**Finding the pressure that gives MgPbSe2 (I4/mcm) a chosen volume per atom**

Goal: a volume per atom of 23.26 Å³ for MgPbSe2 (I4/mcm), within 0.09 Å³, by choosing the pressure. Method: PBE, run in GPAW. Only the settings 0, 1, 2 and 4 GPa are open to us.

The starting point is 0 GPa. There the value is 24.98 Å³. At this point the value is too high. A known fact helps here: pressure lowers the volume per atom. It points the search toward 2 GPa. The value for 2 GPa is 24.00 Å³.

Fitting a straight line to the last two runs gives about 3.5 GPa. So the next run is at 4 GPa. It gives 23.21 Å³. That result is close enough to the target of 23.26 Å³. The search stops here.

For reference, the next table gathers all of these runs in the order in which they were done.

| pressure (GPa) | volume per atom (Å³) |
|---|---|
| 0 | 24.98 |
| 2 | 24.00 |
| 4 | 23.21 |